The aim was to find which of 11 crystals of four elements had an elastic constant C11 of 50 GPa, within 10 GPa. The elastic constant C11 was calculated for one candidate at a time with MACE-MPA-0 in MACE. Earlier calculations had already given the formation energy for every candidate. These values are shown in the table.

```
candidate            formation energy (eV/atom)
TaNb4CN4 (P3m1)                           −0.88
Sr2HfSiO6 (Fm-3m)                         −3.27
TiCu2SnO6 (R3)                            −1.64
Co2PdIrSi8 (P4/mmm)                       −0.42
Na2LaNdO4 (I-4m2)                         −2.81
Mn6PtRuN2 (P4/mmm)                        −0.30
MnCoTeSe (P3m1)                           −0.16
Hg4Te2SeS (R3m)                           −0.16
Nb3Co3SiGe2 (P-6)                         −0.48
CaAsCN (R3m)                              −0.36
AlInBiP (P3m1)                            −0.05
```

The search drew on earlier results for crystals of four elements, in which a higher formation energy mostly coincided with a lower elastic constant C11. The first calculation, for Nb3Co3SiGe2, returned 258 GPa. Too high. A higher formation energy was sought, and AlInBiP, at −0.05 eV/atom, gave 46 GPa. This crystal met the target, so the search stopped here.